Tuning the transverse strain of SiC (zinc blende) by strain along [110] under uniaxial stress

For SiC (zinc blende), the strain along [110] under uniaxial stress is sought that gives a transverse strain of 0.30 %, with a tolerance of 0.03 %. All runs use revPBE+D3(BJ) in VASP. Only the settings -2, -1, +1 and +2 % are available for the calculations.

The first run is made at +2 % and gives -0.31 %. At this stage the result is too low, and a crystal that is stretched in one direction usually shrinks across it. Setting +1 % is therefore run next. It gives -0.15 %.

The last two runs, joined by a straight line, place the target at about -1.8 %. At -2 %, the nearest setting available, the result is 0.30 %. This is within the tolerance, and the search ends.